Picking one of the films with (100) faces by its electron affinity

I looked for a crystal among 11 films with (100) faces whose electron affinity is 3.12 eV to within 0.07 eV, computing one at a time with HSE06@PBE in GPAW. The crystal structures used here were relaxed with r2SCAN first.

Here are the candidates with their band gap, taken from earlier calculations:

| candidate | crystal structure | film | band gap (eV) |
|---|---|---|---|
| GaAlN2(100) | Pca2_1 | 8.2 Å | 3.345 |
| ZnCd2Te3(100) | Imm2 | 6.7 Å | 2.287 |
| AlGa2As3(100) | Imm2 | 4.0 Å | 2.453 |
| Al2O3(100) | C2/m | 22.9 Å | 6.216 |
| Ga5As2P3(100) | C2 | 8.7 Å | 1.535 |
| Ga3Sb2P(100) | Imm2 | 8.3 Å | 1.421 |
| ZrSO(100) | P4/nmm | 5.4 Å | 2.725 |
| GeSiC2(100) | P-4m2 | 4.7 Å, H-capped | 3.697 |
| GaAlAs2(100) | Pmn2_1 | 4.0 Å | 2.467 |
| CsBaI3(100) | Pnma | 9.1 Å | 4.622 |
| SiO2(100) | I4_1/amd | 3.5 Å | 7.015 |

Earlier results for films with (100) faces show that a larger band gap mostly goes with a smaller electron affinity, which guides the choice here. Starting with CsBaI3(100): 2.01 eV. As the value fell short of the target, Ga5As2P3(100), whose band gap is smaller at 1.535 eV, was calculated next and gave 3.55 eV. A straight line through the last two results puts the target at a band gap of about 2.397 eV. Closest among those left is AlGa2As3(100) (2.453 eV), which gives 3.35 eV. Linear estimate: the target sits at a band gap near 3.509 eV. Of the remaining candidates, GaAlN2(100) (3.345 eV) is closest, giving 3.16 eV. It matches 3.12 eV, which ends the search after four runs.